The aim is to find, among 13 niobium-doped crystals that contain carbon, one with a change in volume per atom of 1.444 %, within 0.060 %. Candidates are calculated one by one with PBEsol in the unnamed code.

For each candidate, the distance to the site's neighbours from earlier calculations is as follows:

| candidate | crystal structure | defect | mean distance to neighbours (Å) |
|---|---|---|---|
| GaMo2C | P6_3/mmc | Nb-doped, cell of 32 atoms | 2.14 |
| V3Al2WC2 | P3m1 | Nb-doped, cell of 32 atoms | 2.12 |
| Ti2AlC | P6_3/mmc | Nb-doped, cell of 32 atoms | 2.13 |
| Ti3AlC | Pm-3m | Nb-doped, cell of 40 atoms | 2.14 |
| Hf4TiC5 | R-3m | Nb-doped, cell of 30 atoms | 2.25 |
| Ti6Ga2C | P4/mmm | Nb-doped, cell of 36 atoms | 2.84 |
| Mo2C | P-31m | Nb-doped, cell of 27 atoms | 2.14 |
| WMo3C4 | Imm2 | Nb-doped, cell of 32 atoms | 2.22 |
| HfTi2CN2 | Imm2 | Nb-doped, cell of 30 atoms | 2.20 |
| HfTa4C5 | R-3m | Nb-doped, cell of 40 atoms | 2.25 |
| ZrHf2C2 | R-3m | Nb-doped, cell of 35 atoms | 2.31 |
| Hf2Ti3CN4 | R-3m | Nb-doped, cell of 40 atoms | 2.18 |
| TiC | rock salt | Nb-doped, cell of 54 atoms | 2.17 |

The choice draws on earlier results for niobium-doped crystals that contain carbon: there, a larger distance to the site's neighbours usually comes with a smaller change in volume per atom.

The first run, on Nb-doped ZrHf2C2, yields -1.001 %. Below the target. Next is Nb-doped V3Al2WC2, whose distance to the site's neighbours is smaller at 2.12 Å, giving 1.471 %. This crystal fits the target, and no further candidates are needed.